Finding the biaxial strain in the (001) plane at which BaAsF (Cmcm) reaches a given strain normal to the plane

The task is to find the biaxial strain in the (001) plane at which BaAsF (Cmcm) has a strain normal to the plane of 0.4 %, within 0.1 %, using r2SCAN+SOC in the unnamed code. Calculations are available only at the following settings: -2, -1, +1 and +2 %.

The first run, at +2 %, gives -0.7 %. The result is too low, and because a crystal that is stretched in a plane usually gets thinner across it, the next setting is -1 %. It yields 0.4 %. The result meets the target of 0.4 % within the tolerance, so no further run is needed. The search took two runs.